The mean nearest-neighbour distance of In4Se3 (Pnnm) should reach 2.7297 Å, within 0.0005 Å. The biaxial strain in the (001) plane needed for this is found from PBEsol calculations in VASP. Calculations are available only at the following settings: 0, +1.2, +2.4 and +3.6 %.

The first run, at 0 %, gives 2.7198 Å. Because stretching a crystal usually moves its atoms apart and the value so far is too low, +1.2 % is the setting to try next. It gives 2.7236 Å.

A straight line through the last two runs reaches the target at about +3.1 %. The nearest available setting, +3.6 %, gives 2.7294 Å. The result meets the target of 2.7297 Å within the tolerance, so no further run is needed. The search took three runs.